I want to know at which biaxial strain in the (001) plane the mean nearest-neighbour distance of CdTe (zinc blende) reaches 2.785 Å, within 0.001 Å. I answer this with LDA calculations in Quantum ESPRESSO. The available runs cover 0, +0.5, +1 and +1.5 % and nothing in between.

Starting at 0 %, I obtain 2.776 Å. With the value too low, I used what is known from physics: stretching a crystal usually moves its atoms apart. That pointed me to +1 %, and the run gave 2.782 Å. A linear estimate gives about +1.50 %. The nearest available setting is +1.5 %, and there the value is 2.785 Å. That is within the tolerance, so I ended the search here after three runs.